# ZrHfO4 (P-4m2): biaxial strain in the (110) plane required for a given volume per atom

For ZrHfO4 (P-4m2), the biaxial strain in the (110) plane giving a volume per atom of 10.74 Å³, to within 0.03 Å³, was sought through a series of calculations with PBEsol in SIESTA 5.4.2. Only the settings -1.6, -0.8, 0, +0.8 and +1.6 % were open to calculation.

A first calculation at +1.6 % yielded 11.29 Å³. The value so far was too high. Since stretching a crystal usually gives it more volume, the next run used +0.8 %, which gave 11.15 Å³. From the last two runs, a linear estimate placed the target at roughly -1.54 %. The nearest setting available was -1.6 %, which gave 10.73 Å³. This lay within the tolerance, and no further settings were tried.

All runs were recorded in the table below, in the order in which they were carried out.

\begin{tabular}{lr}
\hline
strain (\%) & volume per atom (Å³) \\
\hline
1.6 & 11.29 \\
0.8 & 11.15 \\
-1.6 & 10.73 \\
\hline
\end{tabular}